For Be4Te3Se (P-4m2), the goal is a lattice parameter a of 3.8243 Å within 0.0050 Å, and PBEsol calculations in VASP are used to find the pressure that achieves it. Because the runs could be performed only at 0, 2, 4 and 6 GPa, the search for the wanted value is restricted to these settings.

At 6 GPa, the initial run gives 3.7922 Å.

The value so far was too low. Because pressure usually shortens the lattice parameters, the next run used 2 GPa, which gave 3.8556 Å.

The straight line through the two latest points crosses the target at about 4.0 GPa, and the nearest available setting, 4 GPa, yields 3.8223 Å.

This lies within the tolerance, so the search ends here.

The table below lists every run described above, in the order in which it was made.

```
pressure (GPa)   a (Å)
6               3.7922
2               3.8556
4               3.8223
```